Biaxial strain in the (0001) plane as a control of the band gap in ScInN2 (P3m1)

The aim is the biaxial strain in the (0001) plane that brings the band gap of ScInN2 (P3m1) to 1.657 eV within 0.007 eV. The calculations use r2SCAN in GPAW. Calculations are available only at -1.5, -0.75, 0, +0.75 and +1.5 %.

Starting at -1.5 %, we obtain 1.805 eV. At the extreme setting the first result was too high, which leaves settings on one side only. The next run, at -0.75 %, gave 1.800 eV. The direction was correct but the step too small. The run at +0.75 %, beyond the last one, yields 1.778 eV. The last step went the right way, yet not far enough. A further run at +1.5 % gives 1.658 eV. The result meets the target of 1.657 eV within the tolerance, ending the search after four runs.